How we picked a crystal by its density from crystals with the rock-salt structure

The question was which of 13 crystals with the rock-salt structure had a density of 8.0 g/cm³, within 0.2 g/cm³. We calculated the density one candidate at a time, with r2SCAN+rVV10 in VASP. For every candidate the mean atomic mass was on hand from the start, listed in the table below.

<table>
<tr><th>candidate</th><th>mean atomic mass (u)</th></tr>
<tr><td>YBi</td><td>148.94</td></tr>
<tr><td>LiBr</td><td>43.42</td></tr>
<tr><td>FeO</td><td>35.92</td></tr>
<tr><td>InF</td><td>66.91</td></tr>
<tr><td>LiCl</td><td>21.20</td></tr>
<tr><td>CoO</td><td>37.47</td></tr>
<tr><td>VO</td><td>33.47</td></tr>
<tr><td>FeSe</td><td>67.41</td></tr>
<tr><td>FeS</td><td>43.95</td></tr>
<tr><td>HgTe</td><td>164.09</td></tr>
<tr><td>InTe</td><td>121.21</td></tr>
<tr><td>LiF</td><td>12.97</td></tr>
<tr><td>LiI</td><td>66.92</td></tr>
</table>

For crystals with the rock-salt structure, earlier results suggested that when the mean atomic mass was higher, the density was mostly higher too. That steered the choice.

The first candidate was FeS, and its density came out as 4.7 g/cm³. To bring the value up, the next pick had a higher mean atomic mass. It was InTe, whose mean atomic mass was 121.21 u, and the result was 6.8 g/cm³. That was too low, so the next crystal had a higher mean atomic mass. It was YBi, with 148.94 u, and it gave 7.9 g/cm³. That matched 8.0 g/cm³, which made this the crystal we had been after.